Calculations with r2SCAN in the unnamed plane-wave code were used to determine the share of O replaced by N at which Nb4O5 (P4_2/nmc) attains a lattice parameter a of 6.6511 Å, within 0.0005 Å. Only the settings 0, 2.5, 5 and 10 % are accessible in the present set of runs.

The first run, at 2.5 %, gives 6.6586 Å.

A second run at 10 %, made because the first value was too high and the direction not yet known, yields 6.6511 Å.

The result agrees with the target of 6.6511 Å within the tolerance, so the search stopped here.